In search of the right strain along [001] under uniaxial stress: the minimum direct gap of ScInN2 (P4/mmm)

Using PBEsol in GPAW 26.7.0, I looked for the strain along [001] under uniaxial stress at which the minimum direct gap of ScInN2 (P4/mmm) equals 1.006 eV to within 0.006 eV. Only the following settings could be computed: -1.5, -0.75, 0, +0.75 and +1.5 %.

At +1.5 %, the result is 0.893 eV. Because I had started at an extreme setting and fallen short, there was only one direction left to go. I moved to +0.75 % and obtained 0.926 eV. Fitting a straight line to the last two runs points to about −1.07 %. The nearest setting, −0.75 %, gives 0.989 eV. A straight line through the last two runs reaches the target at about −1.15 %. The nearest setting available is −1.5 %, and it gives 1.020 eV. In the end no setting did the job. −1.5 % and −0.75 % are neighbours in the range, and the target of 1.006 eV lies between their results, but neither lands within the tolerance. The closer of the two is −1.5 %, with 1.020 eV. A straight line between them would reach the target at about −1.16 %.